For Ti4Al3Ga (Pmmm), the density of states near the Fermi level should reach 0.72 states/eV per atom, within 0.01 states/eV per atom. The share of Ti replaced by Zr needed is found with AM05 in VASP. These calculations use structures previously relaxed with PBE. Calculations are available only at 0, 25, 50, 75 and 100 %.

The first run, at 0 %, gives 0.87 states/eV per atom. At the first setting, which lies at one end of those available, the value is too high. It follows that the next candidate is 50 %. This run gives 0.81 states/eV per atom. The last step went the right way but not far enough, so the next run is at 100 %. It gives 0.72 states/eV per atom. The result is within the tolerance, and no further run is needed.